Search over thickness of a film with (110) faces for the target electron affinity of Na2Se (antifluorite)

We looked for the thickness of a film with (110) faces at which the electron affinity of Na2Se (antifluorite) comes to 2.26 eV, allowing a tolerance of 0.01 eV. Each run used r2SCAN in GPAW 26.7.0. Bear in mind that we can only look at 4.8, 9.7, 14.5 and 19.3 Å, since those are the settings for which runs can be done here.

A first calculation at 19.3 Å yields 2.28 eV. The first run sat at one end of the available settings and its value came out too high. That leaves only the settings on one side, so the next run uses 9.7 Å, which gives 2.20 eV. The target lies between the results at 9.7 Å and 19.3 Å, so the next run is at 14.5 Å, between the two. It gives 2.26 eV. The search is finished: the result lies within the tolerance, reached in three runs.